The goal is a mean nearest-neighbour distance of 2.51 Å for Al3Ni2Ru (Cmmm), give or take 0.01 Å. The question is what share of Ni replaced by Pt gets there. We use PBEsol calculations in VASP to find out. Runs were possible at a fixed set of settings only. These were 0, 25, 50, 75 and 100 %.

A first calculation at 0 % gives 2.48 Å.

The first run sat at one end of the range of settings, and its value was too low. That leaves only settings on one side. The next run uses 25 %. It gives 2.51 Å. The target is reached, and the search ends after two runs.